Question for this entry: at which pressure does the density of Si11Sn (C222) come to 3.72 g/cm³ (within 0.02 g/cm³)? I answer it with r2SCAN runs in VASP 6.6.1. The settings open to me are 0, 3, 6 and 12 GPa, and nothing else.

Run 1 at 0 GPa: 3.63 g/cm³. So far the result is too low. I know that pressure raises the density, so the next setting to try was 6 GPa. It gave 3.83 g/cm³. The linear estimate from the last two runs is about 2.7 GPa. I used 3 GPa, the closest setting, and got 3.73 g/cm³. That matches 3.72 g/cm³ within tolerance. Done.